Which of 10 crystals of three elements has a mean nearest-neighbour distance of 2.52 Å, within 0.01 Å? The mean nearest-neighbour distance is calculated with r2SCAN+D3(BJ) in GPAW for one candidate at a time.

The table lists the mean atomic mass of each candidate, known beforehand.

<table>
<tr><th>candidate</th><th>structure</th><th>mean atomic mass (u)</th></tr>
<tr><td>In4Se3S</td><td>P-6m2</td><td>91.03</td></tr>
<tr><td>Ga2TeSe</td><td>P6_3mc</td><td>86.50</td></tr>
<tr><td>W4Te3Se5</td><td>P3m1</td><td>126.08</td></tr>
<tr><td>GaInS2</td><td>R3m</td><td>62.17</td></tr>
<tr><td>CaBe2P2</td><td>P-3m1</td><td>24.01</td></tr>
<tr><td>Mo2Se3S</td><td>P3m1</td><td>76.81</td></tr>
<tr><td>GeSeS</td><td>P2_1/m</td><td>61.22</td></tr>
<tr><td>Al3As2P</td><td>P3m1</td><td>43.63</td></tr>
<tr><td>GeSn2Se6</td><td>C2/m</td><td>87.10</td></tr>
<tr><td>Ga2CS</td><td>R3m</td><td>45.88</td></tr>
</table>

The choice relies on earlier results for crystals of three elements: where the mean atomic mass is higher, the mean nearest-neighbour distance is mostly larger.

The search begins with GaInS2, which gives 2.43 Å.

That is too low. Next comes a crystal with a higher mean atomic mass: Mo2Se3S, at 76.81 u. It gives 2.48 Å.

The last two results, joined by a straight line, place the target near a mean atomic mass of 88.52 u. GeSn2Se6, with 87.10 u, is closest of those left. Result: 2.63 Å.

A straight line through the last two results puts the target at a mean atomic mass of about 79.55 u. Nearest among those left: Ga2TeSe (86.50 u), giving 2.50 Å.

In total, four runs were made. The wanted mean atomic mass was expected between 86.50 u and 87.10 u, judging by the results and the rule that directed the search. The untried candidates all lie outside this range. The closest result belongs to Ga2TeSe: 2.50 Å.